Screening crystals of space group I-42d for a specified band gap

Target: a band gap of 4.045 eV ± 0.400 eV. Candidates: 9 crystals of space group I-42d. Method: GLLB-SC, GPAW 26.7.0, one candidate per run. No relaxation was performed at this stage. The structures had already been relaxed with PBEsol. The candidates with their known mean atomic mass are as follows.

\begin{tabular}{lr}
\hline
candidate & mean atomic mass (u) \\
\hline
CO2 & 14.67 \\
GaAgTe2 & 108.20 \\
SiO2 & 20.03 \\
MgGeP2 & 39.72 \\
BeSiAs2 & 46.74 \\
MgSnN2 & 42.76 \\
SiSe2 & 62.01 \\
InAlSb2 & 96.33 \\
MgCdSe2 & 73.66 \\
\hline
\end{tabular}

For crystals of space group I-42d, previous results show that the band gap is mostly smaller where the mean atomic mass is higher. The next candidate is chosen with this in mind.

Candidate 1: InAlSb2. Result: 1.299 eV. Since the value lies below the target, MgCdSe2 is chosen for its lower mean atomic mass of 73.66 u. Its result is 3.127 eV. Joining the two latest results by a straight line places the target near a mean atomic mass of 62.28 u. SiSe2, with 62.01 u, is the nearest remaining candidate and yields 3.913 eV. This crystal meets the target of 4.045 eV, which concludes the search after three runs.